Selecting one of the films with (10-10) faces that contain carbon by its density of states near the Fermi level

Calculations with r2SCAN in the unnamed code were made one candidate at a time to find which of 15 films with (10-10) faces that contain carbon had a density of states near the Fermi level of 0.267 states/eV per atom, with a tolerance of 0.020 states/eV per atom. The mean nearest-neighbour distance of each candidate was known from earlier calculations and is listed in the following table.

| candidate | crystal structure | film | mean nearest-neighbour distance (Å) |
|---|---|---|---|
| LiC6(10-10) | P6/mmm | 11.2 Å | 1.5083 |
| NbSiC2(10-10) | P6_3mc | 11.0 Å | 1.9188 |
| Ti2CN(10-10) | R-3m | 3.5 Å | 1.9817 |
| Ta5Nb10C6N9(10-10) | – | 7 Å, C at the surface | 2.1473 |
| YTaC2(10-10) | R-3m | 3.8 Å | 1.9646 |
| Ti2GaC(10-10) | P6_3/mmc | 5.3 Å | 2.2177 |
| Mo2C(10-10) | P-31m | 18.0 Å | 2.0837 |
| Zr2AlC(10-10) | P6_3/mmc | 11.4 Å | 2.4065 |
| WC(10-10) | wurtzite | 10.8 Å | 1.9936 |
| Ti3Mo3C2N4(10-10) | – | 7 Å, C at the surface | 2.0768 |
| Y2CO(10-10) | R-3m | 5.0 Å | 2.2299 |
| Ta2C(10-10) | CdI2 type | 10.7 Å | 2.1526 |
| Re2C(10-10) | P6_3/mmc | 7.4 Å | 2.0905 |
| Nb2AlC(10-10) | P6_3/mmc | 10.7 Å | 2.3097 |
| V2AlC(10-10) | P6_3/mmc | 10.0 Å | 2.1570 |

The selection was guided by earlier results for films with (10-10) faces that contain carbon, in which the density of states near the Fermi level was mostly higher where the mean nearest-neighbour distance was larger.

A first calculation, for V2AlC(10-10), gave a density of states near the Fermi level of 0.702 states/eV per atom. Too high a value led to LiC6(10-10), whose mean nearest-neighbour distance of 1.5083 Å was smaller. The calculation gave 0.255 states/eV per atom. After two runs, LiC6(10-10) was found to meet the target, with 0.255 states/eV per atom.